A maximum zone-centre phonon frequency without LO shift of 769 cm⁻¹, within 1 cm⁻¹, is targeted for Ba2YNbO6 (Fm-3m) by varying the biaxial strain in the (111) plane. All runs were made in the unnamed code with PBE. The available settings are limited to -0.5, 0, +0.5 and +1 %.

A first calculation was made at 0 %, giving 775 cm⁻¹. As the result is too high and the direction is not yet clear from one point, -0.5 % was tried as well. This gives 781 cm⁻¹.

A straight line through the last two runs reaches the target at about +0.50 %. The nearest available setting is +0.5 %, which gives 769 cm⁻¹. The run at +0.5 % gives 769 cm⁻¹, which is within the tolerance. The search is therefore complete after three runs.